Among 8 crystals that contain aluminium, a crystal with a density of 4.8 g/cm³, within 0.3 g/cm³, is sought. The candidates are calculated individually with rSCAN in GPAW 26.7.0.

Each candidate is listed below together with its known mean atomic mass.

```
candidate  structure  mean atomic mass (u)
GaAlN2           R3m                 31.18
AlIr       CsCl type                109.60
ScAlN2        P4/mmm                 24.99
Al2CuRu       P4/mmm                 54.64
Al2Ni          P-3m1                 37.55
AlGa2As2P      I-4m2                 57.87
AlGaAsP         Pmm2                 50.65
TiTaAlW         P4mm                109.91
```

Among crystals that contain aluminium, a higher mean atomic mass has in earlier results mostly gone together with a higher density. The search makes use of this tendency.

Al2CuRu is calculated first. Its density is 6.9 g/cm³.

Being too high, the last result points to a lower mean atomic mass. Al2Ni, with 37.55 u, is calculated next and gives 4.6 g/cm³.

With this result inside the tolerance, the crystal is identified and the search stops.